### Matching a target elastic constant C11 within a set of crystals of space group Pm-3m

This search examines 9 crystals of space group Pm-3m for an elastic constant C11 of 128.6 GPa, with a tolerance of 10.0 GPa. Each candidate is calculated individually with PBEsol, using VASP 6.6.1. Earlier calculations provide the volume per atom for every candidate, as given in the following table.

| candidate | volume per atom (Å³) |
|---|---|
| NdB6 | 9.887 |
| Sr3PN | 25.226 |
| ZrHf3C4 | 12.339 |
| YB6 | 9.681 |
| Ca3BiN | 22.811 |
| GaCo3N | 10.100 |
| YAg3B | 17.275 |
| Sr3SnO | 26.529 |
| Al8Pt3Ru5 | 13.374 |

For crystals of space group Pm-3m, earlier results indicate that the elastic constant C11 is mostly lower where the volume per atom is larger. This trend is used to choose the next candidate.

The first calculation, for Al8Pt3Ru5, gives 376.6 GPa. This is too high, so a crystal with a larger volume per atom is taken next. The choice is Ca3BiN, with a volume per atom of 22.811 Å³, and it gives 124.9 GPa. The search among the crystals is therefore complete, with this crystal meeting the target of 128.6 GPa.